It was to be determined at which shear strain ε_xz the energy above the undeformed crystal of ZnO (wurtzite) comes to 1.6 meV/atom within 0.1 meV/atom. Calculations were performed with the unnamed code at the PBE level. For this search, computations are limited to the settings +0.33, +0.67, +1, +1.33, +1.67 and +2 %.

The first run, at +1.33 %, gave 1.0 meV/atom. So far the result is too low. It is known that the energy rises as the crystal is deformed further. Accordingly, +1.67 % is chosen as the next setting, and 1.6 meV/atom is obtained. The target of 1.6 meV/atom is thus met within the tolerance, and the search is ended after two runs.